Finding a crystal with a specified density among crystals of space group Amm2

This search looks for a density of 7.24 g/cm³, within 0.30 g/cm³, among 12 crystals of space group Amm2. Each candidate is calculated in turn with MACE-MPA-0 in MACE.

For guidance, the known mean atomic mass of each candidate appears below.

```
candidate	mean atomic mass (u)
ScTaGe2O6	46.7
ScNbPt2	132.0
La2Al4Cu3Ag3	75.0
ZrGeO3	42.4
TiGeO3	33.7
Cu2AuSn	110.7
In4AsP3	78.4
Na12In2CuAgO8	33.5
CoAgC2	47.7
HfGeO3	59.8
TlSn2SbO6	66.0
MgFeSn2H6	32.4
```

The choice of candidates follows a trend in earlier results for crystals of space group Amm2. There, a higher mean atomic mass mostly comes with a higher density.

The first candidate is MgFeSn2H6. Its density comes out as 4.27 g/cm³. The result undershoots. A higher mean atomic mass should help, so we take TlSn2SbO6 (66.0 u). It returns 7.57 g/cm³. Fitting a straight line to the last two results gives a mean atomic mass of about 62.6 u. Of the candidates left, HfGeO3 lies closest with 59.8 u. The calculation returns 6.97 g/cm³. This lies within the tolerance, so this crystal is the one looked for.